## Cd3HgTe4 (Cm): adjusting the biaxial strain in the (010) plane to set the mean nearest-neighbour distance

Runs with PBEsol in VASP were used to locate the biaxial strain in the (010) plane at which the mean nearest-neighbour distance of Cd3HgTe4 (Cm) equals 2.807 Å to within 0.001 Å. Runs are restricted to the following settings: -1.5, -1, -0.5 and 0 %.

At 0 %, the first calculation gives 2.812 Å. So far the value is too high. The next setting follows from the fact that stretching a crystal usually moves its atoms apart, which points to -0.5 %. Its result is 2.807 Å. That meets the target within the tolerance, and the search ends there.